The task was to determine at which pressure LaPb3 (Cu3Au type) has a mean nearest-neighbour distance of 3.47 Å to within 0.01 Å. I answered it with PBE runs in GPAW. Calculations can be carried out at 0, 2, 4 and 8 GPa and at no other setting.

At 0 GPa, the first result was 3.51 Å.

So far the result is too high. It is known that pressure usually brings the atoms closer together. On that basis I continued with 2 GPa, which gave 3.47 Å.

At 2 GPa I obtained 3.47 Å, which meets the target. In total I needed two runs.